Finding the share of Se replaced by Te that gives Bi2Sb2Se3S3 (Cm) the wanted lattice parameter b

Target for Bi2Sb2Se3S3 (Cm): a lattice parameter b of 4.0133 Å, within 0.0060 Å. I change the share of Se replaced by Te and calculate each setting with PBE+D3(BJ) in VASP. I can only run the calculations at 0, 33.3, 50, 83.3 and 100 %.

At 100 % the result is 4.1358 Å. My starting point was already at the end of the range, and the result there was too high. That leaves only one direction to go, so the next run was 83.3 %, which gave 4.1165 Å.

Closer, but not there yet. Going further in the same direction, 50 % gives 4.0671 Å. By a straight line through the last two results, the target lies at about 14 %. I ran the nearest setting, 0 %, and got 4.0142 Å. Good enough: the result is within tolerance, and I made four runs in total.

For the record, these are all the runs in the order they were made.

| share replaced (%) | b (Å) |
|---|---|
| 100 | 4.1358 |
| 83.3 | 4.1165 |
| 50 | 4.0671 |
| 0 | 4.0142 |